One candidate at a time, r2SCAN calculations in VASP give the degree of spin polarisation near the Fermi level of 13 crystals that contain lanthanum, with the aim of reaching 87.4 % within 3.0 %. The crystal structures had been relaxed with PBEsol before these calculations.

The candidates are listed below together with their known mean atomic masses.

| candidate | structure | mean atomic mass (u) |
|---|---|---|
| LaGdSi4 | I-4m2 | 68 |
| LaCoCuSi2 | I-4m2 | 64 |
| CaLaCo2O6 | Fm-3m | 39 |
| LaCoCuGe2 | I-4m2 | 81 |
| LaMn2Ni3 | P6/mmm | 71 |
| LaNdCuO4 | I4mm | 59 |
| La2TiCoO6 | Fm-3m | 48 |
| KLaRuSnO6 | F-43m | 49 |
| LaSmCl6 | P-6 | 63 |
| LaCoO3 | Imma | 49 |
| La2AlFeO6 | P4/mmm | 46 |
| La2AlFeSe6 | Fm-3m | 83 |
| La3Mn3Al2C2 | P-4m2 | 66 |

Since earlier results for crystals that contain lanthanum show that those with a higher mean atomic mass mostly have a lower degree of spin polarisation near the Fermi level, the mean atomic mass of each candidate offered a guide to where its degree of spin polarisation near the Fermi level would lie.

1. The search starts with LaCoCuGe2, which gives a degree of spin polarisation near the Fermi level of 21.2 %.
2. The result is too low. Turning to a lower mean atomic mass, the next candidate is LaNdCuO4 (59 u), which gives 88.6 %.

The search ends here, as this crystal is the one that was looked for.